This section describes a search over 12 crystals of three elements. The target is a minimum optical phonon frequency of 169.2 cm⁻¹, with a tolerance of 7.0 cm⁻¹, and each minimum optical phonon frequency is computed with PBEsol in ABINIT, one candidate at a time. For each candidate, the bulk modulus from earlier calculations is listed here.

```
candidate     structure  bulk modulus (GPa)
Cs4SnS4           P-43m               14.60
NbGaO4             P2/c              204.31
Ga6SbP5            P3m1               75.02
HfNiSi     half-Heusler              166.24
Hf2TiC3           P-3m1              254.58
GaBP2               R3m              111.30
YAlN2              P3m1              138.12
BaAlGa            P-6m2               39.76
CaZn3O4           P-43m              124.87
ZrPtGe     half-Heusler              159.33
Na3AuO            Pm-3m               34.45
TiCoBi     half-Heusler              137.72
```

Earlier results suggest a useful rule for crystals of three elements: those with a higher bulk modulus mostly have a higher minimum optical phonon frequency. The search followed this rule. The search begins with CaZn3O4. Its minimum optical phonon frequency is 132.9 cm⁻¹. Since the value is too low, the next choice is HfNiSi, with a higher bulk modulus of 166.24 GPa. Its result is 244.6 cm⁻¹. A straight-line estimate through the latest two results gives a bulk modulus of about 138.31 GPa. Of the candidates not yet calculated, YAlN2 lies nearest, at 138.12 GPa, and yields 169.9 cm⁻¹. This is within the tolerance of the target value, so this crystal is the one we wanted and no further candidates need to be checked.